Using PBEsol in the unnamed code, I vary the share of Ir replaced by Pt until the density of states near the Fermi level of Ti2Co3Ir3 (R-3m) is 0.92 states/eV per atom to within 0.02 states/eV per atom. I can only run the calculations at 0, 33.3, 66.7 and 100 %.

At 33.3 % the result is 1.03 states/eV per atom.

That is too high, and one run does not tell me which way to go, so I made a second run at 66.7 %. It gives 0.93 states/eV per atom.

This is within tolerance, so the search ends after two runs.